Setting the density of SiSn4C3 (Pmm2) through the pressure

The pressure is sought at which the density of SiSn4C3 (Pmm2) reaches 5.918 g/cm³, within 0.010 g/cm³. This is answered by calculations with rVV10 in the unnamed code. Calculations can be carried out at 0, 0.5, 1, 1.5 and 2 GPa, and at no other settings.

First, 0 GPa is tried. It gives 5.731 g/cm³.

0.5 GPa is chosen next. The reason is that the current value is too low and pressure raises the density. The run at 0.5 GPa gives 5.783 g/cm³.

By a linear estimate, about 1.80 GPa is needed. This is rounded to 2 GPa. There, 5.922 g/cm³ is obtained.

The tolerance is met, so no further runs are needed.

The table below lists each run from the text above. The order is that in which the runs were made.

| pressure (GPa) | density (g/cm³) |
|---|---|
| 0 | 5.731 |
| 0.5 | 5.783 |
| 2 | 5.922 |